Goal for CsI (rock salt): find the biaxial strain in the (001) plane that gives a band gap of 5.897 eV, to within 0.010 eV. Runs are done in ABINIT 10.8.3 at the G0W0@PBE level. Structures used here were first relaxed at the PBEsol level. Calculations are limited to -3, -1.5, 0, +1.5 and +3 %.

Starting at -1.5 %, the calculation gives 6.000 eV. Too high so far, and one run does not show which way to go. A second run at -3 % gives 6.014 eV. Wrong direction. The next run goes to the other side, 0 %, and gives 5.977 eV.

The step helped but fell short. Next is +3 %, with 5.868 eV. On a linear estimate the target lies at about +2.2 %. The closest setting that can be run is +1.5 %: 5.919 eV. Neighbouring settings +1.5 % and +3 % bracket 5.897 eV, and neither result is within the tolerance. So no setting is found. +1.5 % comes closest with 5.919 eV. Interpolating linearly gives about +2.1 % for the target.